For SiGe5N8 (Pm), I look for the strain along [001] under uniaxial stress at which the minimum direct gap comes to 2.47 eV, within 0.01 eV, using PBEsol in VASP. Keep in mind that the setup allows -0.75, 0, +0.75 and +1.5 % and nothing else.

My first run is at 0 %. It gives 2.51 eV. The value lies above the target. To find the direction, I add a run at −0.75 %, which gives 2.54 eV. A straight line through the last two results points to about +1.00 %. I run +0.75 %, the closest setting available, and it gives 2.47 eV. It falls within the tolerance, which ends the search after three runs.